This search targets a minimum direct gap of 0.464 eV (within 0.100 eV) among 8 crystals of two elements. I calculate candidates one by one with PBEsol in Quantum ESPRESSO 7.5. All structures were relaxed with LDA prior to the calculations reported here.

The mean atomic mass is already known for every candidate and is listed below.

| candidate | mean atomic mass (u) |
|---|---|
| TiO2 (P4_2/mnm) | 27 |
| GeO2 (P3_121) | 35 |
| ZnO (P4_2/mnm) | 41 |
| Si7Ge (R3m) | 34 |
| SiGe2 (Pmn2_1) | 58 |
| Ga2O3 (C2/m) | 37 |
| Sn3N4 (P6_3/m) | 59 |
| SiO2 (Ima2) | 20 |

For crystals of two elements, earlier results indicate that the minimum direct gap is mostly smaller where the mean atomic mass is higher. This guides my choice. The first candidate is Ga2O3, for which I obtain 2.503 eV. Since the value is too high, the next candidate should have a higher mean atomic mass. I take SiGe2 (58 u), which yields 0.448 eV. The value agrees with 0.464 eV within the tolerance, so this crystal is the answer to the search.